### Search over biaxial strain in the (001) plane for a prescribed density of Cu2SnS3 (Cc)

The question addressed here is which biaxial strain in the (001) plane gives Cu2SnS3 (Cc) a density of 4.767 g/cm³, with a tolerance of 0.010 g/cm³. The answer is obtained from PBEsol calculations in GPAW. Calculations are available only at the following settings: -2, -1, 0, +1 and +2 %.

The first run, at 0 %, gives 4.817 g/cm³. At this stage the result is too high. It is known that stretching a crystal usually lowers its density. The search therefore moves to +1 %, where the calculated value is 4.760 g/cm³. The deviation from 4.767 g/cm³ is within the tolerance. The search is therefore complete after two runs.